We look for the pressure that brings the lattice parameter b of Y2TaNbO8 (P2) to 5.386 Å, with a tolerance of 0.009 Å. Each run uses r2SCAN in VASP. You can run the calculation only at 0, 4, 8 and 12 GPa.

You start at 8 GPa and obtain 5.323 Å. The current value is too low. From physics we know that pressure usually shortens the lattice parameters, so 0 GPa is the sensible next choice. It yields 5.447 Å.

Drawing a straight line through the last two results puts the target near 3.9 GPa. The run at 4 GPa, the nearest setting, gives 5.380 Å. With this result the search is complete.